Using rigid-ion Morse in LAMMPS, we searched among 14 crystals that contain iron for one whose Young's modulus is 176 GPa, allowing a deviation of 6 GPa, and calculated the candidates one by one.

As a starting point, the mean nearest-neighbour distance of each candidate, obtained in earlier calculations, is given in the table below.

| candidate | structure | mean nearest-neighbour distance (Å) |
|---|---|---|
| CaZnFe4O8 | R3m | 1.957 |
| ScFeO3 | R32 | 2.013 |
| CrFeO3 | R3c | 1.922 |
| BaTiFe2O6 | R3 | 1.990 |
| AlFe3O6 | R3 | 1.871 |
| SrTiFe2O6 | R3 | 1.971 |
| BaFe2SnO6 | R3 | 2.039 |
| Cr3FeCo2O8 | R-3m | 1.980 |
| CrFe3Co2O8 | R-3m | 1.972 |
| AlFeO3 | R32 | 1.864 |
| Cr3FeO6 | R3 | 1.933 |
| CaMgFe4O8 | R3m | 1.963 |
| Zr2FeCuO6 | R3 | 2.011 |
| CrFe3O6 | R3 | 1.916 |

For crystals that contain iron, previous results indicate that the Young's modulus tends to be lower where the mean nearest-neighbour distance is larger, and the choice of the next candidate followed this trend.

1. Our starting point was SrTiFe2O6, for which the calculation gave 197 GPa.
2. That was higher than wanted, so the search continued with BaTiFe2O6, which has a larger mean nearest-neighbour distance at 1.990 Å. Its result was 174 GPa.

The search therefore stopped with this crystal as the one being looked for.